We search 14 crystals that contain silicon for a density of 3.21 g/cm³, within 0.20 g/cm³. Each candidate is calculated in turn with r2SCAN in the unnamed plane-wave code. For all candidates, the mean atomic mass is known in advance. It is given below.

| candidate | structure | mean atomic mass (u) |
|---|---|---|
| Si8SnC3 | Cm | 32 |
| Si4Ge3SnC2 | Cm | 47 |
| Si3P4 | Fd-3m | 30 |
| HfSi4Ge5 | I-4m2 | 65 |
| Mg2SiGeAs4 | I-4 | 56 |
| HfSiGeSnO8 | Imm2 | 44 |
| Nb6SiC2O3 | C2 | 55 |
| Co2Ni2SiGe3 | Pm | 60 |
| ScGaSiGeO7 | P1 | 30 |
| NbSi2 | Cmcm | 50 |
| Si2Ge3C | P3m1 | 48 |
| Ni2RuSi3 | P-4m2 | 50 |
| ZrTiSi3Ge | C222 | 49 |
| ZrTaSi | P4/nmm | 100 |

Among crystals that contain silicon, earlier results link a higher mean atomic mass to a higher density in most cases. This guides the search. We start with Si2Ge3C. The calculated density is 4.38 g/cm³. This lies above the target. We therefore try Si8SnC3, whose mean atomic mass is lower, at 32 u. Its result is 3.10 g/cm³. This crystal meets the target of 3.21 g/cm³. No more candidates need testing.